To determine the biaxial strain in its plane at which ZrTiTe4 (single layer) attains a mean nearest-neighbour distance of 2.8120 Å, within 0.0010 Å, a series of PBE calculations was carried out in GPAW. Only the settings -1.2, 0, +1.2 and +2.4 % can be examined, as the runs are restricted to these values.

The first calculation, at 0 %, gives 2.8179 Å.

Because stretching a crystal usually moves its atoms apart, a result that is too high points to the side of the range where −1.2 % lies, and the run at that setting gave 2.8116 Å. This lies within the tolerance, and the search ended there.